# Finding the strain along [100] under uniaxial stress that gives Sr2HfO4 (I4/mmm) a chosen volume per atom

For Sr2HfO4 (I4/mmm), I searched for the strain along [100] under uniaxial stress that gives a volume per atom of 15.059 Å³ within 0.020 Å³, using calculations with PET-OMAD-S in UPET 0.3.1. I could only run the calculations at -2, -1, 0, +1 and +2 %.

For a starting point I chose +2 %. This gave 15.143 Å³.
The value so far was too high. Since stretching a crystal usually gives it more volume, I moved to 0 %, which gave 14.952 Å³.
The straight line through the two most recent points meets the target at about +1.1 %, so I chose +1 % as the nearest possible setting. This gave 15.047 Å³.
At +1 % I got 15.047 Å³, which meets the target, so the search ended here after three runs.

I have collected every run in the following table, keeping the order in which they were done.

```
strain (%)	volume per atom (Å³)
2	15.143
0	14.952
1	15.047
```